Determination of the pressure at which Na2Te (antifluorite) attains a specified mean nearest-neighbour distance

The aim is a mean nearest-neighbour distance of 2.96 Å (tolerance 0.01 Å) for Na2Te (antifluorite), to be reached by adjusting the pressure. All runs are carried out with VASP 6.6.1 at the PBEsol level. The available settings are restricted to 0, 2, 4 and 6 GPa.

A first calculation is made at 2 GPa, with the result 3.05 Å. Because pressure usually brings the atoms closer together, a value that is too high indicates on which side the search should continue. Accordingly, 6 GPa is tried next, and 2.94 Å is obtained.

As the target is enclosed by the runs at 2 GPa and 6 GPa, the intermediate setting 4 GPa is chosen. It gives 2.99 Å. The search ends without a suitable setting. The neighbouring settings 4 GPa and 6 GPa give results on either side of the target, 2.96 Å, and both lie outside the tolerance. The nearest result, 2.94 Å, belongs to 6 GPa. Linear interpolation places the target at about 5.2 GPa.